**Searching crystals that contain arsenic for a wanted estimated Vickers hardness**

We have 13 crystals that contain arsenic. We want one with an estimated Vickers hardness of 3.3 GPa, give or take 0.2 GPa. Each candidate is calculated in turn, using PET-OMAD-S in UPET.

Before we start, here is the bulk modulus of each candidate, taken from earlier calculations.

```
candidate      structure  bulk modulus (GPa)
AlGa5As6              Cm                66.3
Al6SbAs4P             Cm                66.1
AlGa2As3           I-4m2                64.7
In4As3P               Pm                55.5
Al2SbAs             P3m1                57.0
GaBAs2             P-4m2                92.4
GaIn3AsN3           Amm2               106.5
GaIn4Sb3AsP           Cm                48.5
Al2AsP              P3m1                74.2
AlGa2InAs4         P-42m                60.6
AlB4As5             Imm2               114.2
Al7InSb3As2P3         Pm                62.5
Al5GaInAs6P           Cm                66.6
```

For crystals that contain arsenic, past results show a trend. When the bulk modulus is higher, the estimated Vickers hardness is mostly higher as well. We let this guide the search.

1. Our first calculation is for GaIn3AsN3. It gives 6.1 GPa.
2. Too high, so the next pick has a lower bulk modulus. That is Al2AsP, at 74.2 GPa, and it comes out at 5.7 GPa.
3. Above the target, so the next candidate should have a lower bulk modulus. In4As3P, at 55.5 GPa, gives 3.9 GPa.
4. Fit a straight line to the last two points. The target falls at a bulk modulus of roughly 49.3 GPa. We pick GaIn4Sb3AsP (48.5 GPa), the nearest one left. We get 3.3 GPa.

So this is the crystal that matches the target of 3.3 GPa. The search ends.